**Finding the biaxial strain in the (0001) plane that gives Ge (P6_3/mmc) a target density**

This brief looks for the biaxial strain in the (0001) plane at which Ge (P6_3/mmc) has a density of 4.822 g/cm³, to within 0.010 g/cm³. The calculations use GFN1-xTB and are run with tblite 0.8.0. For reference, the available settings are -1, 0, +1 and +2 %, and no others.

The search starts at 0 %, with a result of 4.947 g/cm³. It is known that stretching a crystal usually lowers its density. With the current value too high, the next setting to try is +2 %, which yields 4.819 g/cm³. With this, the target of 4.822 g/cm³ is reached within the tolerance, and no further runs are needed.